## Determination of the thickness of a film with (11-20) faces at which NbN (WC type) attains a target density of states near the Fermi level

The aim is to find the thickness of a film with (11-20) faces at which the density of states near the Fermi level of NbN (WC type) equals 0.65 states/eV per atom to within 0.01 states/eV per atom. Calculations were performed with LDA in VASP. Atomic positions and cell parameters were taken from earlier relaxations with PBE. Calculations are available only at 5.9, 7.4, 8.9 and 10.3 Å.

At 8.9 Å, the first calculation yields 0.58 states/eV per atom. As the value is below the target and its dependence on the setting is not yet known, a further run was made at 10.3 Å, yielding 0.48 states/eV per atom. The direction of the last step was wrong. Reversing it, the run at 5.9 Å gives 0.65 states/eV per atom. This is within the tolerance, and the search ends after three runs.